Which of 15 crystals that contain gallium has a bulk modulus of 152.45 GPa, within 5.00 GPa? The bulk modulus is calculated for one candidate at a time with PBEsol in the unnamed plane-wave code. Earlier calculations give the volume per atom of each candidate. They are listed below.

| candidate | structure | volume per atom (Å³) |
|---|---|---|
| Al2Ga4Sb3P3 | P3m1 | 24.37 |
| Al2GaIn2P5 | R3m | 22.29 |
| LaAl2GaO6 | R3 | 10.38 |
| LuGaO3 | R3 | 11.88 |
| HfZn3Ga3 | R-3m | 17.43 |
| AlGaS3 | R-3 | 17.51 |
| Ga3SbAsP | Cm | 23.52 |
| GaInS3 | R-3 | 19.90 |
| AlGa2BP4 | Pm | 17.81 |
| Al2GaSbAs2 | P3m1 | 24.85 |
| GaCd2AgSeS3 | Cm | 23.59 |
| Al2GaInSb4 | Pmm2 | 30.25 |
| RbGaSbH | P3m1 | 25.62 |
| Al4GaInN6 | Cm | 11.36 |
| Al2GaInSb2AsP | Cm | 26.32 |

The choice is guided by earlier results for crystals that contain gallium. In these, a larger volume per atom mostly comes with a lower bulk modulus. RbGaSbH is calculated first. It gives 27.15 GPa. The result is below the target. The next candidate should have a smaller volume per atom. LaAl2GaO6, at 10.38 Å³, gives 188.55 GPa. A linear estimate from the last two results gives a volume per atom of about 13.79 Å³. The closest remaining candidate is LuGaO3, at 11.88 Å³. The result is 149.39 GPa. This crystal is the one sought. The search ends.